Which of these 10 crystals of space group Pm reaches a mean nearest-neighbour distance of 1.9741 Å within 0.0200 Å? Running them in turn with PBEsol in VASP.

Known mean atomic mass for each candidate:

| candidate | mean atomic mass (u) |
|---|---|
| Ga5InSb2AsP3 | 73 |
| YGa2BN4 | 37 |
| Al10Sb3As2P5 | 47 |
| ZrTa2IrSi4 | 95 |
| CaZn2CdO4 | 43 |
| MgZn4Cd3O8 | 47 |
| Zn2Cd2TeSeS2 | 78 |
| La2Br5Cl | 89 |
| Co3NiSi2Ge2 | 55 |
| MgCdCu2O4 | 41 |

We pick using a trend seen before in crystals of space group Pm. Those with a higher mean atomic mass mostly have a larger mean nearest-neighbour distance. The trend is not assumed beyond crystals of space group Pm. First calculation, Zn2Cd2TeSeS2: 2.4417 Å. Too high. Next comes Al10Sb3As2P5, whose mean atomic mass is lower at 47 u. Its result is 2.4265 Å. Over target, so lower mean atomic mass next. Candidate YGa2BN4, mean atomic mass 37 u. Result: 1.7897 Å. From the last two results, a straight line points to a mean atomic mass of about 40 u. Ran MgCdCu2O4 (41 u): 1.9680 Å. This is the one. We stop here.